### Finding the strain along [0001] under uniaxial stress at which Ti2Ta2NbC5 (R3m) reaches a target volume per atom

Target: a volume per atom of 10.493 Å³ ± 0.006 Å³ for Ti2Ta2NbC5 (R3m). Runs with PBEsol in VASP 6.6.1 vary the strain along [0001] under uniaxial stress until the target is met. Runs are possible only at -2.25, -1.5, -0.75 and 0 %.

The first try uses 0 % and yields 10.574 Å³.

The current result is too high. It is known that stretching a crystal usually gives it more volume. This points to −1.5 %, which gives 10.492 Å³. That is within the tolerance. The search ends after two runs.